To find the biaxial strain in the (100) plane at which the volume per atom of TiVO4 (Cmmm) comes to 10.141 Å³ (within 0.040 Å³), I did a series of PET-OMat-S calculations with UPET. Runs are possible at -2.4, -1.2, 0, +1.2 and +2.4 % and at no setting in between.

At 0 %, the first result was 10.513 Å³. With the current value too high, and given that stretching a crystal usually gives it more volume, the sensible next step was -1.2 %. It produced 10.318 Å³.

A linear estimate from the last two runs gives about -2.3 %. Running at -2.4 %, the nearest setting available, gave 10.121 Å³. This lands close enough to the target of 10.141 Å³, and the search ended after three runs.